Finding a crystal with a given minimum direct gap among crystals of space group Cm that contain nitrogen

We are looking for a crystal among 15 crystals of space group Cm that contain nitrogen whose minimum direct gap is 0.50 eV to within 0.08 eV. The minimum direct gap is calculated for one candidate after another, using LDA in GPAW. Keep in mind that a different method, PBE, was used to relax the crystal structures before these calculations were done.

To guide the search, we can use the mean atomic mass of each candidate, which is already known and given in the table.

```
candidate   mean atomic mass (u)
Al3GaIn2N6                 38.70
YGaIn2N4                   55.54
Ga2InN3                    49.38
Al3Ga5N8                   33.85
YAl2N3                     30.82
Al2Ga3InN6                 38.50
AlGa4N5                    37.59
Ti4SN4O                    29.56
Al2InN3                    35.13
Al2Ga3SbN6                 39.08
AlGaIn2N4                  47.80
Hf4SN4O                    81.80
Y2In3BN6                   51.43
Sc2Ga3InN6                 41.50
ScGaIn2N4                  50.04
```

To choose among the candidates, we relied on a trend seen in earlier results for crystals of space group Cm that contain nitrogen: a higher mean atomic mass mostly goes with a smaller minimum direct gap. We begin the search with Al2InN3 and obtain a minimum direct gap of 1.59 eV. That lies above the target, so we move to Y2In3BN6, which has a higher mean atomic mass of 51.43 u. The calculation gives 0.46 eV. With this result the crystal meets the requirement, and the search stops.